### Determination of the strain along [100] under uniaxial stress at which Hf2GeSnO8 (Immm) attains a specified transverse strain

The aim is a transverse strain of 0.4 % (tolerance 0.1 %) for Hf2GeSnO8 (Immm), to be reached by adjusting the strain along [100] under uniaxial stress. All runs are carried out with SevenNet 0.13.0 at the SevenNet-l3i5+D3(BJ) level. Calculations are available only at the settings -2.4, -1.2, +1.2 and +2.4 %.

The initial run is carried out at +1.2 % and gives -0.4 %. So far the value is too low. It is known that a crystal that is stretched in one direction usually shrinks across it, and the search is therefore moved to -2.4 %, where 0.8 % results. A linear estimate from the last two results places the target near -1.2 %. The closest setting available is -1.2 %, which yields 0.4 %. The target of 0.4 % is thus reached at -1.2 %, with 0.4 %.